At which share of Al replaced by In does the volume per atom of Al (fcc) reach 24.837 Å³, within 0.400 Å³? We answer this with PBEsol calculations in VASP 6.6.1. We can run calculations only at 0, 25, 50, 75 and 100 %.

At 0 %, the first calculation yields 16.237 Å³.

An extreme setting gives the first value, and that value is too low. The search therefore continues on the one remaining side with 25 %, which returns 18.566 Å³.

The last two runs, joined by a straight line, point to roughly 92 %. At 100 %, the nearest available setting, the result is 25.679 Å³.

Since the runs at 25 % and 100 % bracket the target, we try 75 % in between and obtain 23.576 Å³.

The target of 24.837 Å³ lies between the results for 75 % and 100 %, which are neighbouring settings, but neither result falls within the tolerance. The closest is 100 %, with 25.679 Å³. A straight line between the two results reaches the target at about 90 %.